The aim is to find, among 10 crystals with the cubic perovskite structure, one with a longitudinal speed of sound of 6.57 km/s (tolerance 0.20 km/s). Candidates are calculated one by one using PET-OMAD-S in UPET.

Values of mean nearest-neighbour distance from earlier calculations are listed for every candidate below.

| candidate | mean nearest-neighbour distance (Å) |
|---|---|
| GeSnO3 | 2.17 |
| RbZnF3 | 2.22 |
| CsPbCl3 | 3.04 |
| CsPbBr3 | 3.18 |
| SrZrO3 | 2.23 |
| PbTiO3 | 2.12 |
| KMgH3 | 2.15 |
| SrHfO3 | 2.22 |
| CaWO3 | 2.13 |
| CsPbI3 | 3.38 |

For crystals with the cubic perovskite structure, earlier results link a larger mean nearest-neighbour distance to a lower longitudinal speed of sound in most cases, so candidates were chosen with this in mind.

Starting with SrHfO3, the calculated longitudinal speed of sound is 6.30 km/s.

To bring the value up, a candidate with a smaller mean nearest-neighbour distance is needed. KMgH3, whose mean nearest-neighbour distance is 2.15 Å, gives 6.67 km/s.

This crystal is therefore the one sought, and the search ends here.